A minimum direct gap of 3.887 eV, within 0.090 eV, is the target for a search among 10 crystals that contain sulfur. Each candidate is calculated in turn with HSE06 in VASP. The calculations were performed on structures relaxed in advance with r2SCAN. For every candidate, the mean atomic mass is available in advance, as listed here.

```
candidate,structure,mean atomic mass (u)
ScGaCu2S4,I-42m,46.25
LiInS2,R-3m,46.47
K3AsS4,I-42m,40.06
SrSnS3,P6_3mc,60.50
MgZn5Se2S4,P3m1,53.12
LiMg2InS4,I-42m,37.33
FeS2,Pnnm,39.99
MgZrS3,Cm,42.34
Zn3TeS2,I-4m2,64.64
ZnHgSeS,Pmm2,94.25
```

A trend is known from earlier results for crystals that contain sulfur: a higher mean atomic mass mostly goes with a smaller minimum direct gap. It is applied here to guide the choice.

Calculation of the first candidate, ScGaCu2S4, yields 2.433 eV. As the last value lies below the target, FeS2, with a lower mean atomic mass of 39.99 u, follows. It yields 3.077 eV. With the result too low, LiMg2InS4 is calculated next, as its mean atomic mass of 37.33 u is lower. The value obtained is 3.840 eV. This result is close enough to 3.887 eV, and the crystal is taken as the one sought. In total, three runs were made.